Finding the pressure that gives MgSnO2 (P4mm) a set density

The task: find the pressure that gives MgSnO2 (P4mm) a density of 4.66 g/cm³, within 0.04 g/cm³. We calculate with r2SCAN+D3(BJ) in VASP 6.6.1. We can run the calculation only at 0, 2, 4 and 6 GPa.

The search starts at 0 GPa, with a result of 4.28 g/cm³. Here pressure raises the density. Our result is too low, so 2 GPa is the sensible next step. It yields 4.54 g/cm³. The direction is right, the step too short. At 4 GPa the result is 4.74 g/cm³. The target of 4.66 g/cm³ sits between the results of 2 GPa and 4 GPa, two adjacent settings. Neither is close enough. So the search stops here. The nearer one is 4 GPa, which gives 4.74 g/cm³. A straight line between them meets the target at about 3.2 GPa.